The task is to find the biaxial strain in the (10-10) plane at which the maximum atomic spin moment of Mn4HgPb (P-6m2) reaches 3.31 μB, within 0.01 μB. Each run is a PBEsol calculation in VASP. Only the settings -2.4, -1.2, 0, +1.2 and +2.4 % are supported for runs.

At 0 %, the first run yields 3.41 μB.

Too high, but a single run cannot show which way to move. The second run, at -1.2 %, yields 3.36 μB.

From the last two runs, a linear estimate places the target at about -2.4 %. At -2.4 %, the nearest setting available, the result is 3.31 μB.

That lies within the tolerance, which ends the search.